The goal was to identify which of 10 crystals of 5 elements has a volume per atom of 25.9 Å³ to within 0.6 Å³. For this purpose, the volume per atom was calculated with PBEsol in VASP, one candidate after another.

As a guide to the search, the table below lists the mean atomic mass of each candidate, which is already known.

```
candidate       structure  mean atomic mass (u)
MgCd2HgSe2S2           Pm                  84.0
Sc2Al2GaInN6           C2                  34.4
Na2AgAuTeSe          Pmm2                  92.9
NaLiLa2Ti4O12      I4/mmm                  34.6
Y3AlGaIn3N8          C222                  51.2
Zn4Be2Te2Se3S          Cm                  67.0
BaSrHf2Pt4Bi4         R3m                 183.2
Mn2Fe2Co10NiPd     I4/mmm                  61.0
Al12BiSb4AsP6          Cm                  53.4
GaIn3Sb2AsP          Pmm2                  95.4
```

Earlier results for crystals of 5 elements link a higher mean atomic mass to a larger volume per atom in most cases, and this tendency served as a guide in choosing among them. The initial calculation, for Mn2Fe2Co10NiPd, gives 10.7 Å³. This is below the target, so we turned to a crystal with a higher mean atomic mass, namely BaSrHf2Pt4Bi4 (183.2 u), which gives 26.1 Å³. The crystal thus meets the target of 25.9 Å³ within the tolerance and is the one the search was aimed at.